### Matching a wanted band gap within crystals of two elements

Which of these 13 crystals of two elements has a band gap of 3.640 eV, within 0.200 eV? The band gap is calculated for one candidate at a time with RS-DDH in VASP. The crystal structures were relaxed beforehand with HSE06. The candidates and their known mean atomic mass are as follows.

| candidate | structure | mean atomic mass (u) |
|---|---|---|
| YN | rock salt | 51 |
| WO3 | P4/nmm | 58 |
| TiO2 | I4_1/amd | 27 |
| InP | wurtzite | 73 |
| ZrO2 | I4_1/amd | 41 |
| SiC | P6_3mc | 20 |
| ZrO2 | P4_2/nmc | 41 |
| MgTe | R3m | 76 |
| CdTe | R3m | 120 |
| SiO2 | P3_221 | 20 |
| Ta2O5 | C2/m | 63 |
| ZnTe | P6_3mc | 96 |
| SnO2 | P4_2/nmc | 50 |

The choice is guided by earlier results for crystals of two elements. There, crystals with a higher mean atomic mass mostly had a smaller band gap.

For SiO2, the first candidate, the calculation gives 10.099 eV.

That is above the target. A crystal with a higher mean atomic mass should help, so ZnTe (96 u) is next, giving 2.087 eV.

The linear estimate is a mean atomic mass of about 81 u. MgTe, whose mean atomic mass is 76 u, comes nearest and gives 3.676 eV.

This is the one. No further candidates are needed.